### Locating the strain along [100] under uniaxial stress that yields a desired volume per atom for NbWSn2S8 (Cm)

This section locates the strain along [100] under uniaxial stress at which the calculated volume per atom of NbWSn2S8 (Cm) equals 20.64 Å³, within 0.02 Å³. All runs use PBE+D3(BJ) in VASP 6.6.1. Only the settings 0, +1, +2 and +3 % are admissible for the calculations.

The first run, at 0 %, gives 20.51 Å³.

The value obtained so far is too low. It is known that stretching a crystal usually gives it more volume, so the search moves to +2 % and obtains 20.76 Å³.

Drawing a straight line through the last two results points to about +1.0 %. The run at +1 %, closest to this, gives 20.64 Å³.

The result is close enough to the target of 20.64 Å³, so no further runs are needed.